### Looking through point defects in crystals that contain chlorine for a given maximum gap near the Fermi level

We want a crystal with a maximum gap near the Fermi level of 2.87 eV, give or take 0.07 eV, from a set of 8 point defects in crystals that contain chlorine. Each candidate gets its own PBE calculation in SIESTA. From earlier calculations, we already know the change in volume per atom of every candidate. The table lists them.

\begin{tabular}{lrrr}
\hline
candidate & crystal structure & defect & change in volume (\%) \\
\hline
Li3ClO & Pm-3m & Se-doped, cell of 40 atoms & 1.068 \\
K5Br2Cl3 & C2/m & 11.1\% S & 0.486 \\
NaLiCl2O8 & Amm2 & Se-doped, cell of 24 atoms & 4.401 \\
SrCl2 & fluorite & 12.5\% Se & 2.268 \\
Na3ClO & Pm-3m & 12.5\% P & 7.837 \\
K6BrCl5 & C2/m & 20\% S & 1.228 \\
CdHClO & P6\_3mc & F-doped, cell of 32 atoms & 3.009 \\
KSn2Cl5 & I4/mcm & Cs-doped, cell of 32 atoms & 2.820 \\
\hline
\end{tabular}

We can use a trend seen before in point defects in crystals that contain chlorine: a larger change in volume per atom mostly comes with a smaller maximum gap near the Fermi level. It points to the next candidate. First up is SrCl2 with 12.5% Se, with a maximum gap near the Fermi level of 3.94 eV. That is above the target. A crystal with a larger change in volume per atom should help, so F-doped CdHClO (3.009 %) is next, giving 2.26 eV. Drawing a straight line through the last two results, the target should lie near a change in volume per atom of 2.740 %. The closest remaining candidate is Cs-doped KSn2Cl5 (2.820 %), which gave 2.92 eV. Found it after three runs. The search ends.